I wanted to find, among 8 crystals of space group P2/m, one with a maximum atomic spin moment of 2.39 μB give or take 0.05 μB. Each candidate was calculated in turn with LDA in FLEUR MaX-R8.1. All geometries had been relaxed with PBE before I ran these calculations.

For each candidate, the density of states near the Fermi level is known from earlier calculations and is shown below.

| candidate | DOS within 0.2 eV of the Fermi level (states/eV per atom) |
|---|---|
| MnFe2Co | 1.565 |
| Cr2CuS4 | 0.582 |
| MnFe2Pd3 | 0.699 |
| MnFe2Pt3 | 0.829 |
| MnFe2Ni3 | 1.055 |
| Fe2CoNi | 1.112 |
| Ti3Al2Cu | 1.075 |
| Fe2NiPt | 0.949 |

I chose the next candidate using a trend from earlier results: for crystals of space group P2/m, a higher density of states near the Fermi level mostly means a smaller maximum atomic spin moment.

First I calculated Ti3Al2Cu and got 0.00 μB. That is too low. The next candidate has a lower density of states near the Fermi level. It is Cr2CuS4, at 0.582 states/eV per atom, and it gives 2.41 μB. This is the one, and the search ends here.